# Identifying a crystal with a required formation energy among crystals of space group P-6 that contain nitrogen

The aim of this search is to identify, among 12 crystals of space group P-6 that contain nitrogen, one whose formation energy equals 0.36 eV/atom to within 0.04 eV/atom. Each candidate was calculated individually with the unnamed plane-wave code at the PBEsol level.

For reference, the values of volume per atom obtained in earlier calculations are summarised below for all candidates.

```
candidate   volume per atom (Å³)
TaNbN2                      11.2
ZrTaVN3                     10.8
Hf3Si3N8                    13.4
NbVN2                        9.5
Ge3Sn3P5N3                  19.6
V3Ga3N8                     12.8
V3In3N8                     14.7
TaNbVN3                     10.5
V3Al3N8                     12.4
TaMoN2                      10.9
Ta2NbN3                     11.2
Si3Ge3N8                    11.4
```

Earlier results for crystals of space group P-6 that contain nitrogen show that those with a larger volume per atom mostly have a higher formation energy, and this trend was used to guide the choice of candidates. The first calculation, for TaNbN2, yields a formation energy of -1.33 eV/atom. The value lies below the target. The next candidate, Ge3Sn3P5N3, has a larger volume per atom of 19.6 Å³ and yields 0.36 eV/atom. This is the crystal sought, identified after two runs.